# Search among crystals with the zinc-blende structure for a given minimum direct gap

Using rev-vdW-DF2 in Quantum ESPRESSO 7.5, candidates from 11 crystals with the zinc-blende structure are calculated one after another until one has a minimum direct gap of 3.198 eV, within 0.200 eV. Known mean nearest-neighbour distance of the candidates, from earlier calculations, is listed below.

```
candidate  mean nearest-neighbour distance (Å)
BeS                                       2.11
CdSe                                      2.66
TlI                                       3.39
AlN                                       1.90
BeSe                                      2.24
BAs                                       2.08
PbO                                       2.44
ScN                                       2.11
BN                                        1.57
SiC                                       1.90
LiCl                                      2.37
```

Guide for crystals with the zinc-blende structure, from earlier results: a larger mean nearest-neighbour distance mostly comes with a smaller minimum direct gap. The search starts with PbO, which gives 0.634 eV. Too low. Next comes AlN, with a smaller mean nearest-neighbour distance of 1.90 Å, giving 4.024 eV. On a straight line through the last two points, the target lies near a mean nearest-neighbour distance of 2.03 Å. BAs (2.08 Å) is nearest and yields 3.275 eV. This crystal is the one looked for, found after three runs.